Target effective electron mass in crystals of space group I-42m that contain selenium: a candidate search

An effective electron mass of 0.122 mₑ, with a tolerance of 0.006 mₑ, is to be found among 9 crystals of space group I-42m that contain selenium. Each candidate is calculated separately with PBEsol in VASP. The following table lists the previously calculated minimum direct gap of each candidate.

| candidate | minimum direct gap (eV) |
|---|---|
| Zn2GaAgSe4 | 0.69 |
| Zn2InAgSe4 | 0.40 |
| TiZnCu2Se4 | 0.57 |
| LiInCd2Se4 | 1.11 |
| AlCd2AgSe4 | 0.71 |
| Zn2AlAgSe4 | 1.05 |
| Rb2GaInSe4 | 1.91 |
| CdCu2SiSe4 | 0.35 |
| Mg2GaCuSe4 | 0.95 |

Since earlier results for crystals of space group I-42m that contain selenium show that a larger effective electron mass is mostly found together with a larger minimum direct gap, the candidates were chosen accordingly. A first calculation for Zn2GaAgSe4 yields 0.069 mₑ. This is too low, so a crystal with a larger minimum direct gap is taken next: Mg2GaCuSe4, with a minimum direct gap of 0.95 eV. It gives 0.120 mₑ. This crystal is thus the one that was sought, found after two runs.